Here 11 crystals that contain nitrogen are screened for a minimum direct gap of 3.616 eV, with a tolerance of 0.100 eV, by calculating one candidate after the other with AM05 in SIESTA. Earlier calculations already give the volume per atom for every candidate, as listed here:

```
candidate         volume per atom (Å³)
LaN (P6_3/mmc)                    21.3
GaBN2 (P-4m2)                      8.4
Al6GaAs6N (Cm)                    20.9
Li2SiN2 (I4/mmm)                  14.3
SiGe3Sn2N8 (Cm)                   11.0
ScInN2 (C2/m)                     12.0
KMgScN2 (P-4m2)                   19.1
TaNO (P2_1/c)                     10.6
Y2Al3N5 (R-3m)                    10.7
AlN (rock salt)                    8.3
SrHfN2 (R-3m)                     14.1
```

Since earlier results for crystals that contain nitrogen show that a larger volume per atom mostly comes with a smaller minimum direct gap, that relation is used to decide which candidate to try. The search begins with Al6GaAs6N, for which the minimum direct gap is 0.610 eV. Being too low, this calls for a candidate with a volume per atom that is smaller. ScInN2, at 12.0 Å³, gives 1.426 eV. The value falls short, so the next choice is AlN, whose volume per atom of 8.3 Å³ is smaller. Its result is 5.696 eV. Following a linear estimate based on the last two results, a volume per atom near 10.1 Å³ should hit the target. Among the candidates left, TaNO (10.6 Å³) is nearest and gives 2.077 eV. That is too low, so the next candidate should have a volume per atom that is smaller: GaBN2, with 8.4 Å³. It gives 3.587 eV. That matches the target of 3.616 eV, and the search ends after five runs.